The question here is which of 10 crystals that contain indium has a formation energy of -0.57 eV/atom, within 0.08 eV/atom. The formation energy is calculated one candidate at a time with r2SCAN in the unnamed code. For each candidate, the volume per atom has been calculated before, and the values are given in the table below.

```
candidate	structure	volume per atom (Å³)
AlGa2InP4	Pm	21.650
ScInSiGeO7	P1	12.227
Al2GaInSb4	P3m1	30.680
In2Bi	P6/mmm	28.980
Al2InCu3O6	C2/m	11.064
Al2GaInN4	Pmm2	11.798
AlIn	R-3m	21.317
Ga3InSb2P2	R3m	25.830
Sc4Ga3InN8	P2/m	11.017
GaIn2Sb2As	Imm2	30.709
```

Among crystals that contain indium, a larger volume per atom has mostly been found together with a higher formation energy in earlier results, so this helped decide which candidate to try next.

1. Starting with In2Bi, the formation energy comes out as 0.11 eV/atom.
2. The result lies above the target, so AlGa2InP4 is tried next, as its volume per atom is smaller (21.650 Å³). It gives -0.52 eV/atom.

With this value inside the tolerance, this crystal is the one that was looked for.